At which share of Be replaced by Mn does the mean nearest-neighbour distance of BeSe (zinc blende) reach 2.23 Å, within 0.01 Å? This question is answered by calculations with PBEsol in VASP. The setup permits calculations at 0, 25, 50, 75 and 100 %, and no other values can be chosen.

We begin at 25 % and obtain 2.28 Å. This lies above the target. A second run at 50 % is needed to establish the direction, and it gives 2.32 Å.

The value has moved the wrong way. Going to the other side, the run at 0 % gives 2.22 Å. This result lies within the tolerance of the target, and the search ends here.

The runs described in this section are listed below in chronological order.

```
share replaced (%)  mean nearest-neighbour distance (Å)
25                                                 2.28
50                                                 2.32
0                                                  2.22
```